We want the volume per atom of SnSiO4 (R-3m) to be 22.02 Å³, within 0.08 Å³. The question is which pressure gives this. Calculations with PBEsol in CP2K answer it. Only the following settings can be computed: 0, 2, 4 and 8 GPa.

We start at 8 GPa. The result is 21.29 Å³. The value so far is too low. We know that pressure lowers the volume per atom. So the next setting is 4 GPa, on the side this points to. It gives 22.00 Å³. The result lies within the tolerance. We are done after two runs.